We search for the pressure at which the density of Sb2Te2S (Cm) reaches 6.83 g/cm³ within 0.05 g/cm³, computing each run with r2SCAN+D3(BJ) in VASP. We restrict the calculations to the settings 0, 1.5, 3, 4.5 and 6 GPa, since the setup admits no others.

Starting at 0 GPa, we find 5.84 g/cm³.

So far the value is too low. We know that pressure raises the density. The next run therefore uses 1.5 GPa and returns 6.20 g/cm³.

From a linear estimate through the last two points, the target lies at about 4.1 GPa. At the nearest setting, 4.5 GPa, we find 6.67 g/cm³.

A straight line through the two latest runs points to about 5.5 GPa. The closest available setting, 6 GPa, returns 6.85 g/cm³.

The result meets the target of 6.83 g/cm³ within the tolerance, so the search stops here.